The aim here is to find the biaxial strain in the (010) plane at which Ga3In2AsP4 (Imm2) has a mean nearest-neighbour distance of 2.443 Å to within 0.002 Å. We address this with PET-OMat-S+D3(BJ) in UPET. Runs are available at -1.6, -0.8, 0, +0.8 and +1.6 % and at no other settings.

At 0 %, the starting point, the result is 2.434 Å.

The value so far is too low. Since stretching a crystal usually moves its atoms apart, the next run moved to +1.6 %, which gave 2.449 Å.

The linear estimate based on the last two runs is about +0.96 %. Running at +0.8 %, the nearest setting on offer, gives 2.442 Å.

That result lies within the tolerance, and no further runs were needed. The search took three runs in total.

The runs are gathered below, in the same order in which they were performed.

| strain (%) | mean nearest-neighbour distance (Å) |
|---|---|
| 0 | 2.434 |
| 1.6 | 2.449 |
| 0.8 | 2.442 |